Among 16 crystals that contain silicon, I searched for the one whose elastic constant C13 is 93 GPa, with a tolerance of 3 GPa. I calculated the elastic constant C13 for each candidate in turn using PET-OMAD-S in UPET 0.3.1.

The table below lists the formation energy of each candidate, taken from earlier calculations.

| candidate | structure | formation energy (eV/atom) |
|---|---|---|
| HfAgSi2 | P4/nmm | -0.389 |
| Si9C | I-4 | 0.045 |
| VSi2 | I4/mmm | -0.537 |
| TaVSiC | R3m | -0.502 |
| Si5Sn | I-4m2 | 0.083 |
| MgSiAs2 | P3m1 | -0.121 |
| Si4Ge7Sn5 | P3m1 | 0.097 |
| Si4Ge5Pb | I-4m2 | 0.103 |
| LaAg3Si2 | P6/mmm | -0.202 |
| Si3Ge3PbC | P3m1 | 0.317 |
| Ca2Mg3Si | R-3m | -0.149 |
| SiGe4Sn | P3m1 | 0.053 |
| Si9Sn | I-4m2 | 0.053 |
| MoSi2 | I4/mmm | -0.598 |
| SiSn2Pb | P3m1 | 0.205 |
| CdSiAs2 | I-42d | -0.097 |

Among crystals that contain silicon, a higher formation energy mostly goes with a lower elastic constant C13, according to earlier results. This helped me decide which candidate to try. For Si3Ge3PbC, the first candidate, I got an elastic constant C13 of 35 GPa. To bring the result up, I went to Ca2Mg3Si, which has a lower formation energy (-0.149 eV/atom). Its result was 22 GPa. Against my expectation, Ca2Mg3Si moved the result away from the target. So other things besides the formation energy must play a role, and I carried on. Because the result was too low, I looked for a lower formation energy and chose MoSi2 at -0.598 eV/atom. I got 94 GPa. I took this crystal as the answer, having made three runs.